For SiO2 (rutile), the pressure is adjusted until the width of the top valence band comes to 2.87 eV, within 0.04 eV. The width of the top valence band is calculated with PBE in the unnamed code. Runs are available only at -2, -1, 0, 3, 7, 15, 30, 50, 75 and 100 GPa.

Starting at 100 GPa, the calculation gives 3.34 eV.

The starting setting was the most extreme one available. Its value exceeded the target. Settings on the far side do not exist, so the search moved the other way. With 7 GPa, the value is 2.64 eV.

A straight line through the last two results meets the target near 37.6 GPa. The run at 30 GPa gives 2.85 eV.

The search finished after three runs. The last result is within the tolerance.